## A wanted band gap among crystals of space group C2

A band gap of 0.98 eV is wanted, within 0.06 eV. The candidates are 11 crystals of space group C2. Each is calculated in turn, with HSE06@PBE in GPAW 26.7.0. Relaxation of the structures was done beforehand, with PBEsol. The candidates are listed below, with their known mean atomic mass.

| candidate | mean atomic mass (u) |
|---|---|
| ZnCd2S3 | 64.4 |
| Ga3SbAs2 | 80.1 |
| Zn2BeHgTe4 | 106.3 |
| Ga4Te3Se3 | 89.9 |
| Al2Ga2In2SbAs5 | 76.6 |
| InAlN2 | 42.5 |
| Si5Ge6Sn | 57.9 |
| Al2Ga2SbAsP2 | 56.5 |
| Ga3In5Se8 | 88.4 |
| B3SbO6 | 25.0 |
| Al2In2S5O | 46.0 |

Earlier results are available for crystals of space group C2. They show that those with a higher mean atomic mass mostly have a smaller band gap, and the candidates are chosen accordingly.

The search begins with Ga3In5Se8. It gives 0.79 eV.

The value is too low. The next candidate, Ga3SbAs2, has a lower mean atomic mass (80.1 u). For it, 0.91 eV is obtained.

By a linear estimate, a mean atomic mass of about 75.3 u is needed. The closest remaining candidate is Al2Ga2In2SbAs5 (76.6 u). The result is 0.96 eV.

The crystal sought has therefore been found.